At which biaxial strain in the (11-20) plane does the minimum direct gap of CdTe (wurtzite) reach 1.75 eV, within 0.02 eV? Calculations with TASK in VASP answer this. Geometries come from a prior relaxation with HSE06. No settings other than 0, +1, +2 and +3 % are available for runs.

Starting at 0 % gives 1.96 eV. Run one, at the limit of the range, gave too high a value, which leaves the settings on one side. Of these, +1 % is next and yields 1.86 eV. The last two runs, joined by a straight line, put the target at about +2.1 %. The run at +2 %, nearest available, gives 1.75 eV. This is within the tolerance. The search is complete after three runs.